Task: find the strain along [0001] under uniaxial stress that gave TaNbVC2 (R3m) a density of 9.791 g/cm³, to within 0.005 g/cm³. The calculations were done with PET-OMAD-S in UPET. Calculations were limited to the settings 0, +0.75, +1.5 and +2.25 %.

Starting at 0 %, we found 9.893 g/cm³.

The result so far was too high. Since stretching a crystal usually lowers its density, the next run used +1.5 %, which gave 9.824 g/cm³.

From the last two runs, a linear estimate put the target at about +2.22 %. The nearest setting we could use was +2.25 %. It gave 9.793 g/cm³.

The value was within the tolerance of the target, which ended the search.